Selecting one of the crystals that contain nitrogen by its minimum direct gap

The search looks among 11 crystals that contain nitrogen for one with a minimum direct gap of 0.9 eV, to within 0.1 eV. Candidates are calculated one after the other with PBE in CP2K. The crystal structures had been relaxed with PBEsol before these calculations. The table below gives the mean atomic mass of every candidate, which is known in advance.

```
candidate  structure  mean atomic mass (u)
Al2InN3        P-3m1                  35.1
AlGaB2N4          Cm                  21.8
InAlN2           R3m                  42.5
YSc4InN6        P4mm                  39.0
Ga3P2N          Imm2                  47.5
Si3N4           P31c                  20.0
Sc2AlGaN4       C2/m                  30.3
GaBPN           P3m1                  31.4
AlGa5N6           Cm                  38.3
ScGaInN3        P3m1                  45.3
YNbSN2         P-6m2                  48.4
```

In earlier results for crystals that contain nitrogen, mean atomic mass and minimum direct gap have mostly moved in opposite directions, a higher mean atomic mass going with a smaller minimum direct gap. This helps decide which candidate to try.

The calculation for Si3N4, the first candidate, gives 4.8 eV. The result is above the target. The next candidate, InAlN2, has a higher mean atomic mass of 42.5 u and gives 0.9 eV. With this result the target is met, and the search among the crystals is complete.